The aim is to find which of 10 crystals that contain germanium has a band gap of 1.1 eV, to within 0.1 eV. The band gap is calculated for one candidate at a time with PBE+D3(BJ) in CP2K. For reference, the table below lists the volume per atom of every candidate from previous calculations.

| candidate | structure | volume per atom (Å³) |
|---|---|---|
| Li2GePbS4 | I-4 | 23.5 |
| SiGeSn2O8 | C2 | 15.5 |
| CdAg2GeSe4 | Aem2 | 26.4 |
| Si2Ge3Sn3 | Pmm2 | 26.9 |
| GeSn4C3 | Amm2 | 19.4 |
| Ba3Ge | P6_3/mcm | 56.3 |
| Li2GePbSe4 | I-4 | 27.3 |
| Li2GePbTe4 | I-4 | 33.9 |
| GeO2 | C222_1 | 15.8 |
| Zn2GeSnN4 | Pc | 12.7 |

Candidates are picked using a trend seen in earlier results for crystals that contain germanium, where a larger volume per atom mostly goes with a smaller band gap.

1. Starting with Li2GePbTe4, the result is 0.0 eV.
2. The result falls short of the target, so a crystal with a smaller volume per atom is needed. Li2GePbS4, with 23.5 Å³, gives 1.1 eV.

This is the crystal being sought, so the search ends here.